This search varies the strain along [100] under uniaxial stress for Ta2MoC3 (I4/mmm). The target is a volume per atom of 11.00 Å³, give or take 0.01 Å³. The calculations use PBE in VASP 6.6.1. We can run at -3, -2, -1 and 0 %. No other settings are possible.

We start at -1 %. The result is 10.95 Å³.

The current value is too low. The next setting follows from physics, because stretching a crystal usually gives it more volume. We choose 0 %. It yields 11.00 Å³.

This is within the tolerance of the target, 11.00 Å³. The search ends here, after two runs.